We determine the shear strain between [11-20] and [1-100] at which the mean nearest-neighbour distance of B2PN (P3m1) reaches 1.669 Å to within 0.001 Å, using PBEsol calculations in ABINIT. No settings other than 0, +1.8, +3.6 and +5.4 % were included in the calculations.

A first run is performed at 0 % and gives 1.689 Å. The starting setting lay at the end of the available range and produced a value that was too high. Only settings on one side are thus admissible, and +1.8 %, tested next, gives 1.682 Å. The last two runs, joined by a straight line, indicate a setting of about +5.1 %. The nearest available choice is +5.4 %, returning 1.669 Å. Agreement with 1.669 Å is thus achieved within the tolerance, concluding the search after three runs.

The runs described above are listed below in the order in which they were carried out.

| strain (%) | mean nearest-neighbour distance (Å) |
|---|---|
| 0 | 1.689 |
| 1.8 | 1.682 |
| 5.4 | 1.669 |